The aim is to find, among 14 sheets that contain aluminium, one with a band gap of 1.247 eV (tolerance 0.100 eV). Candidates are calculated one by one using PBE+D3(BJ) in GPAW 26.7.0.

The table below lists the mean nearest-neighbour distance of each candidate, taken from earlier calculations.

| candidate | form | mean nearest-neighbour distance (Å) |
|---|---|---|
| AlInO3 | single layer | 1.979 |
| AlInCdS4 | single layer | 2.376 |
| Al2SeS | turned 180°, Se over S | 2.385 |
| ZnAl2P2I2 | single layer | 2.411 |
| AlCuI4 | 2 layers | 2.749 |
| NbAlTe4 | 2 layers | 2.742 |
| Al2TeSe | 3 layers | 2.549 |
| AlOF | single layer | 1.859 |
| Al2GeI2 | parallel, I over Ge | 2.742 |
| AlInS3 | 2 layers | 2.398 |
| NbAlAs2Br2 | single layer | 2.531 |
| AlAgCl4 | 2 layers | 2.388 |
| TaAlTe4 | 2 layers | 2.751 |
| VAlSe4 | 2 layers | 2.464 |

Among sheets that contain aluminium, a larger mean nearest-neighbour distance has mostly gone with a smaller band gap in earlier results. The search used this as a guide.

Starting with Al2GeI2, the calculated band gap is 0.000 eV.

The value is below the target, so NbAlAs2Br2 is chosen for its smaller mean nearest-neighbour distance of 2.531 Å. Its result is 0.491 eV.

To bring the value up, a candidate with a smaller mean nearest-neighbour distance is needed. AlInS3, whose mean nearest-neighbour distance is 2.398 Å, gives 1.155 eV.

The search ends with this crystal, whose result is within the tolerance.